Goal: a Sommerfeld coefficient of 12.47 mJ/(K²·mol of atoms) for Co8Pt (I4/mmm), within 0.01 mJ/(K²·mol of atoms), set by strain along [110] under uniaxial stress. All runs are PBEsol+DMFT calculations in w2dynamics. Crystal structures were relaxed beforehand with PBEsol. The DMFT results are for the paramagnetic state at 600 K. The available settings are limited to -0.5, 0, +0.5 and +1 %. No other values can be run.

At 0 %, the result is 12.60 mJ/(K²·mol of atoms).

The value is above target. To find the direction, the next run is at -0.5 %: 12.47 mJ/(K²·mol of atoms).

With this result inside the tolerance, the search ends. It took two runs.